## Which of the crystals that contain barium has the wanted mean nearest-neighbour distance?

The task is to find which of 13 crystals that contain barium has a mean nearest-neighbour distance of 2.8155 Å, within 0.0200 Å. The mean nearest-neighbour distance is calculated one candidate at a time with PBE in SIESTA 5.4.2.

For each candidate, the mean atomic mass is already known, as listed below.

\begin{tabular}{lrr}
\hline
candidate & structure & mean atomic mass (u) \\
\hline
Ba2ZrPbO6 & Fm-3m & 67 \\
BaNi2SiGe & I4mm & 71 \\
BaSrF4 & Imma & 50 \\
BaPt5 & P6/mmm & 185 \\
Ba2ScNbO6 & Fm-3m & 51 \\
BaWO4 & I4\_1/a & 64 \\
BaSrTi2O6 & Pm & 42 \\
Ba2TiNbO6 & Fm-3m & 51 \\
Ba2FeNiF8 & Cm & 45 \\
BaSrTi2O6 & P4mm & 42 \\
BaSrRu2O6 & Fm-3m & 52 \\
Ba2TaBiO6 & Fm-3m & 76 \\
Ba2LaTaO6 & R-3 & 69 \\
\hline
\end{tabular}

Among crystals that contain barium, a higher mean atomic mass has mostly gone with a larger mean nearest-neighbour distance in earlier results. I used that to guide the choice.

For the first run I took Ba2ZrPbO6, and the result is 2.2921 Å. The value is too low. Going to a higher mean atomic mass leads to BaPt5 at 185 u, which gives 2.8074 Å. That does it: BaPt5 gives 2.8074 Å, within range of 2.8155 Å, after two runs in total.